The aim is to find the biaxial strain in the (001) plane at which SrZrO3 (Imma) has a mean nearest-neighbour distance of 2.188 Å (tolerance 0.001 Å). Calculations were run with PBE in CP2K 2026.2. The available settings are limited to -2.4, -1.6, -0.8 and 0 %.

At -0.8 %, the starting point, the result is 2.195 Å. It is known that stretching a crystal usually moves its atoms apart. As the value at this point was too high, -2.4 % was chosen next and returned 2.181 Å. From a linear estimate the target should lie at roughly -1.60 %. The run is made at -1.6 %, the closest available setting, and returns 2.188 Å. This is within the tolerance of the target, so the search ends here.